This example shows how to search 10 crystals that contain gallium for a formation energy of −0.193 eV/atom, to within 0.040 eV/atom, by calculating the formation energy of one candidate at a time with r2SCAN in VASP 6.6.1. The table below lists the mean atomic mass of each candidate, which is already known.

| candidate | structure | mean atomic mass (u) |
|---|---|---|
| Ba4Y2ScGaSe10 | Cm | 90.64 |
| Ga2BiAs | P-4m2 | 105.84 |
| GaInBiAs | Pmm2 | 117.11 |
| Al6GaSbAs6 | Cm | 57.35 |
| ScGaIn2N4 | I-4m2 | 50.04 |
| GaInS3 | Cc | 56.14 |
| GaAgHg2Se3S | Cm | 105.97 |
| ScAl2GaN4 | P4/mmm | 28.08 |
| Ga4BiAs3 | Pmm2 | 89.08 |
| ZnGa4CdSe8 | C2 | 77.75 |

A helpful pattern from earlier results on crystals that contain gallium is that a higher mean atomic mass usually comes with a higher formation energy. We follow it when choosing. Our first calculation is for ScGaIn2N4, and it gives −0.503 eV/atom. That falls short of the target, so we choose a candidate with a higher mean atomic mass, namely Al6GaSbAs6 at 57.35 u. The calculation gives −0.537 eV/atom. With Al6GaSbAs6, we have moved away from the target despite the rule of thumb. The mean atomic mass alone does not decide the result, and we carry on searching. We are below the target, so we go to Ga4BiAs3, whose mean atomic mass is higher at 89.08 u. This gives −0.308 eV/atom. A linear estimate from the last two results suggests a mean atomic mass of about 105.01 u. Among those left, Ga2BiAs is nearest at 105.84 u. Its result is −0.169 eV/atom. The result is near enough to −0.193 eV/atom, and this crystal is the one we wanted.